The search covers 12 crystals that contain aluminium, with the goal of a volume per atom of 20.58 Å³ within 0.80 Å³. One candidate at a time is calculated with r2SCAN, run in GPAW 26.7.0. The following table lists the candidates together with their known mean atomic mass.

| candidate | structure | mean atomic mass (u) |
|---|---|---|
| YAlInN3 | Imm2 | 45.45 |
| Al2GaIn5Te8 | C2 | 107.41 |
| Ti2Al6Mo | C222 | 39.29 |
| AlCdSbS | R3m | 73.30 |
| AlRh | CsCl type | 64.95 |
| Y2AlSi2 | Immm | 52.19 |
| AlIn2P3 | I-4m2 | 58.26 |
| GaAlN2 | R-3m | 31.18 |
| Al3In | Cu3Au type | 48.94 |
| Al2Pt | I4/mcm | 83.01 |
| SrLi3AlTe4 | P-43m | 71.76 |
| AlGeP | P3m1 | 43.53 |

In earlier results for crystals that contain aluminium, candidates with a higher mean atomic mass have mostly had a larger volume per atom. This is used here to narrow the choice. The first candidate is Ti2Al6Mo, and its volume per atom comes out as 16.12 Å³. To raise the value toward the target, we move to a higher mean atomic mass with Al3In, whose mean atomic mass is 48.94 u. Its result is 18.45 Å³. A straight line through the last two results puts the target at a mean atomic mass of about 57.76 u. Of the crystals left, AlIn2P3 comes nearest (58.26 u), and it gives 23.82 Å³. Joining the last two results with a straight line points to a mean atomic mass of about 52.64 u. Among those still untried, Y2AlSi2 (52.19 u) is nearest, and its result is 20.36 Å³. This is the crystal the search was looking for, so no further candidates need to be checked.